Which of the crystals that contain tantalum has the wanted elastic constant C33?

Among 9 crystals that contain tantalum, we look for one with an elastic constant C33 of 467 GPa, within 20 GPa. The elastic constant C33 is calculated with PET-OMat-S using UPET, for one candidate after another.

Earlier calculations already give the formation energy of each candidate, as listed in the table below.

\begin{tabular}{lr}
\hline
candidate & formation energy (eV/atom) \\
\hline
TaNb2N3 (P-6m2) & -1.1651 \\
Hf3TaC4 (R-3m) & -0.9468 \\
Ti2Ta2VN5 (I4mm) & -1.3185 \\
HfTa2N3 (P-3m1) & -1.2064 \\
Ta6AlPt (P-4m2) & -0.3004 \\
ZrTaC (P3m1) & -0.5889 \\
TaTe4 (P4/mcc) & -0.2727 \\
MgTaHg6 (P-6m2) & 0.2492 \\
TiTaNb2N4 (P4/mmm) & -1.1192 \\
\hline
\end{tabular}

Since earlier results for crystals that contain tantalum show that a higher formation energy mostly goes with a lower elastic constant C33, we can use the formation energy to guide the choice.

Our first choice is TaTe4, and its elastic constant C33 turns out to be 112 GPa. That is too low, so the next candidate should have a lower formation energy: TaNb2N3, at −1.1651 eV/atom. It gives 764 GPa. Joining the last two results with a straight line points to a formation energy near −0.7586 eV/atom. The closest remaining candidate is ZrTaC, at −0.5889 eV/atom, which yields 329 GPa. A linear estimate from the two most recent results suggests a formation energy of roughly −0.7717 eV/atom. The closest candidate left is Hf3TaC4, at −0.9468 eV/atom, which yields 465 GPa. That is close enough to 467 GPa, and the search ends with this crystal.